Exercise: search 11 films with (11-20) faces for a surface energy of 2.204 J/m². The tolerance is 0.080 J/m². We calculate one candidate at a time with PBE in VASP.

For each candidate, the mean nearest-neighbour distance is known from earlier work. We list them here.

| candidate | crystal structure | film | mean nearest-neighbour distance (Å) |
|---|---|---|---|
| CrN(11-20) | WC type | 9.4 Å | 1.9708 |
| WMoN2(11-20) | P3m1 | 7.4 Å | 1.9928 |
| AgInTe2(11-20) | R3m | 9.3 Å | 2.7684 |
| BeTe(11-20) | wurtzite | 8.0 Å | 2.3918 |
| Cd2AsBr(11-20) | P3m1 | 4.5 Å | 2.5991 |
| HfMoN2(11-20) | P-6m2 | 4.4 Å | 2.1129 |
| In2SbAs(11-20) | R3m | 9.1 Å | 2.7154 |
| Ga5Sb3As2(11-20) | R3m | 6.4 Å | 2.5818 |
| MgZnO2(11-20) | P-6m2 | 7.0 Å | 1.9783 |
| PdRuSi4(11-20) | R-3m | 6.1 Å | 2.4208 |
| AlGaAsN(11-20) | P3m1 | 5.4 Å | 2.0154 |

Among films with (11-20) faces, a larger mean nearest-neighbour distance mostly goes with a lower surface energy. This is known from earlier results. It helps us choose the next candidate.

First we take CrN(11-20). Its surface energy is 2.548 J/m². Too high. Next comes HfMoN2(11-20), with a larger mean nearest-neighbour distance of 2.1129 Å. It yields 2.225 J/m². This is within the tolerance. So this crystal is the one we were looking for.